Search over thickness of a film with (110) faces for the surface energy of MgZrInRu (P4mm)

Target: surface energy of MgZrInRu (P4mm) at 1.499 J/m² ± 0.001 J/m². Variable: thickness of a film with (110) faces. Method PBEsol, program VASP 6.6.1. Runs are available only at 4.6, 6.9, 9.3 and 11.6 Å.

First run at 6.9 Å gives 1.496 J/m². To see which way to go from a value that is too low, run at 11.6 Å. It gives 1.505 J/m². Bracketed by 6.9 Å and 11.6 Å. Run at 9.3 Å, in between: 1.499 J/m². The result is close enough to 1.499 J/m². Search ends.